Among 11 films with (11-20) faces, we look for one with a work function of 4.066 eV, to within 0.080 eV. Candidates are calculated one after another with r2SCAN in GPAW.

The following table lists the mean nearest-neighbour distance of each candidate, known from earlier calculations.

```
candidate          crystal structure    film  mean nearest-neighbour distance (Å)
SiGe2C(11-20)                   P3m1   5.3 Å                               2.0567
Al4CuRu(11-20)                  R-3m   6.1 Å                               2.4603
Ge5C(11-20)                     P3m1   5.7 Å                               2.2014
MoB2(11-20)                   P6/mmm   4.5 Å                               1.9364
NbS(11-20)                   WC type   8.2 Å                               2.4859
HfSe(11-20)                  WC type   5.2 Å                               2.6992
SnPb2Te2Se(11-20)              P-3m1   6.6 Å                               3.0349
AlGeP(11-20)                    P3m1   5.9 Å                               2.3538
SrGe2(11-20)               CdI2 type   6.2 Å                               2.8054
Zr(11-20)                        hcp   8.0 Å                               3.0385
BaAlSi(11-20)                  P-6m2  10.7 Å                               2.8174
```

In earlier results for films with (11-20) faces, the mean nearest-neighbour distance and the work function mostly move in opposite directions: a larger mean nearest-neighbour distance, a smaller work function. This trend guides the search among the candidates. BaAlSi(11-20) is calculated first and gives 3.151 eV. The value is below the target. The next candidate, Al4CuRu(11-20), has a smaller mean nearest-neighbour distance of 2.4603 Å and yields 4.382 eV. A straight line through the last two results puts the target at a mean nearest-neighbour distance of about 2.5520 Å. Of the remaining candidates, NbS(11-20) comes nearest (2.4859 Å). It gives 4.032 eV. The tolerance is met, and the search ends with this crystal.